The question was at which strain along [001] under uniaxial stress the minimum direct gap of Al2GaInSb4 (Pm) reaches 1.461 eV, within 0.007 eV. I answered it with PBE0@PBE calculations in GPAW 26.7.0. The crystal structures were relaxed with PBEsol before these calculations. Runs are possible at -1.5, -1, -0.5 and 0 % and at no setting in between.

The first run, at 0 %, gave 1.497 eV. After the first result came back too high at an end of the range, the search could only go one way. −1 % was next in line and returned 1.410 eV. The last two runs, joined by a straight line, point to roughly −0.41 %. I used −0.5 %, the closest available, and it gave 1.458 eV. This lands close enough to the target of 1.461 eV, and the search ended after three runs.